Using Quantum ESPRESSO 7.5 and WC, the volume per atom is calculated for candidates from a set of 11 crystals that contain iron, one at a time, until a value within 0.2 Å³ of 10.7 Å³ is found.

Known values of mean atomic mass for all candidates:

```
candidate,mean atomic mass (u)
FeSe2 (Pnnm),71.3
FePt3 (Cu3Au type),160.3
FeNi2 (CdI2 type),57.7
FeRh (CsCl type),79.4
FeNi (P4/mmm),57.3
ScFe3B2 (P6/mmm),39.0
AlFe2Mo (Heusler),58.7
VFeSb (half-Heusler),76.2
CrAlFe2 (Heusler),47.7
FeO (rock salt),35.9
AlFe (CsCl type),41.4
```

The choice is guided by earlier results for crystals that contain iron: in these, the volume per atom is mostly larger where the mean atomic mass is higher. For FeO, the first crystal calculated, the volume per atom comes out as 9.6 Å³. The value is too low. FeNi, with its higher mean atomic mass of 57.3 u, is calculated next and yields 10.8 Å³. This is the crystal that was looked for. No further candidates are examined.